The question is which of 11 crystals of three elements has a volume per atom of 13.267 Å³, within 1.000 Å³. We calculate the volume per atom with PBE in the unnamed code, one candidate at a time. Here's the mean atomic mass of each candidate, known before we start.

| candidate | structure | mean atomic mass (u) |
|---|---|---|
| Al4B3Sb | C2/m | 33 |
| K4I3Br | Pm-3m | 77 |
| Zn2CdSe3 | P6mm | 80 |
| Ga4AsP3 | P-4m2 | 56 |
| Al2Ga3N5 | R-3m | 33 |
| PdWSi5 | P4/mmm | 62 |
| Zn5S3O2 | Imm2 | 46 |
| ZrAl2N3 | P6_3/mmc | 31 |
| Tl3ICl2 | P-3m1 | 135 |
| ZnCd3O4 | P-4m2 | 58 |
| Ca2Ge3N | P-4m2 | 52 |

We can lean on what is known for crystals of three elements. There, those with a higher mean atomic mass have mostly shown a larger volume per atom, and this guides the choice. The first candidate is ZnCd3O4, which gives 15.621 Å³. Too high. We go to a lower mean atomic mass and take Ca2Ge3N, whose mean atomic mass is 52 u. That gives 29.752 Å³. Against what the rule of thumb suggests, Ca2Ge3N takes us further from the target, which shows the mean atomic mass isn't the whole story. Since that's too high, we look for a lower mean atomic mass. For Al4B3Sb the mean atomic mass is 33 u, and the result is 13.738 Å³. Since the result is within the tolerance of the target value, this is the crystal we wanted.